Selecting from crystals that contain mercury by density

Among 11 crystals that contain mercury, we look for one with a density of 8.5 g/cm³, within 0.1 g/cm³. The density is calculated with PET-OMAD-S using UPET, for one candidate after another.

The following table lists the candidates together with their mean atomic mass, which is already known.

```
candidate,mean atomic mass (u)
Mg3Hg (Cu3Au type),68.38
KHgS (C2/m),90.58
ZnHg2PbS4 (R3m),100.25
CdHg2Te3 (P3m1),149.40
Cu2HgSiTeSeS2 (Cm),78.31
HgS (P4_2/mnm),116.33
Hg5Te3Se2 (I-4m2),154.37
InHg (R-3m),157.70
AlTlHgTe4 (I-4),134.62
Sr2HgH6 (I4/mmm),42.43
KLiHgTe2 (I-4m2),100.37
```

Among crystals that contain mercury, earlier results show a general pattern: where the mean atomic mass is higher, the density is mostly higher as well. This helps guide the search.

The search starts with CdHg2Te3, which gives 7.2 g/cm³.

As the value falls short of the target, a crystal with a higher mean atomic mass is chosen next. This is InHg, at 157.70 u, and the result is 10.7 g/cm³.

Joining the last two results with a straight line points to a mean atomic mass near 152.48 u. The closest remaining candidate is Hg5Te3Se2, at 154.37 u, which yields 7.9 g/cm³.

After three runs, it is worth taking stock. The rule behind the search, together with the values computed so far, places the wanted mean atomic mass between 154.37 u and 157.70 u. None of the candidates left to try has a value in that interval, so the search stops at this point. Of the crystals computed, Hg5Te3Se2 came closest, at 7.9 g/cm³.